The question here is at which pressure the density of AlPt (P2_13) reaches 12.822 g/cm³, within 0.020 g/cm³. I answered it with r2SCAN calculations in VASP 6.6.1. Only a fixed set of settings could be run, namely 0, 2, 4 and 8 GPa.

At 0 GPa, the first calculation yielded 12.711 g/cm³. The last result was too low, and because pressure raises the density, the following run used 2 GPa. It returned 12.832 g/cm³. This is within the tolerance, so the search ended there after two runs. An interpolation between the runs places the exact value of 12.822 g/cm³ at about 1.83 GPa.